Ionisation energy across sheets that contain oxygen: progress toward a match

Our aim was to identify, among 10 sheets that contain oxygen, a crystal with an ionisation energy of 5.9 eV to within 0.2 eV. Each candidate's ionisation energy was calculated in turn with PBE0@PBE in GPAW 26.7.0. We took the crystal structures as relaxed earlier with rev-vdW-DF2.

The band gap of each candidate is known from earlier calculations and is listed in the table below.

| candidate | form | band gap (eV) |
|---|---|---|
| SnPbO2 | 4 layers | 2.06 |
| MgPbO2 | 2 layers | 3.28 |
| PbSeO3 | 2 layers | 5.15 |
| WO2 | 4 layers | 2.51 |
| PbHClO | 2 layers | 4.56 |
| LiSbO2 | 3 layers | 3.07 |
| CdMoTeO6 | single layer | 5.33 |
| PbO | 5 layers | 2.95 |
| MoO3 | single layer | 3.93 |
| GeSnO2 | single layer | 3.22 |

The selection was guided by the trend seen earlier for sheets that contain oxygen, in which a larger band gap mostly comes with a higher ionisation energy.

The search opened with GeSnO2, which gave 6.6 eV.

This is too high, so we turned next to a crystal with a smaller band gap, namely PbO, whose band gap is 2.95 eV. It gave 5.2 eV.

Drawing a straight line through the two most recent results points to a band gap of roughly 3.09 eV. Among the candidates left, LiSbO2 lies closest, at 3.07 eV, and its calculation returned 5.9 eV.

The search therefore stopped with this crystal as the one being looked for.